### Finding the biaxial strain in its plane at which GeBi2Te4 (single layer) reaches a target band gap

I looked for the biaxial strain in its plane that brings the band gap of GeBi2Te4 (single layer) to 0.209 eV, within 0.020 eV, using vdW-DF-cx in SIESTA and trying one setting after another. Runs are possible only at -1, 0, +1 and +2 %, so that is the set of settings to choose from.

I started at 0 % and got 0.448 eV.

The value was too high. A single run says nothing about the direction, so the second run went to -1 %, where the result was 0.542 eV.

A straight line through the last two runs reaches the target at about +2.5 %, and the nearest setting available is +2 %, which gave 0.211 eV.

Since this lies within the tolerance, the search was complete after three runs.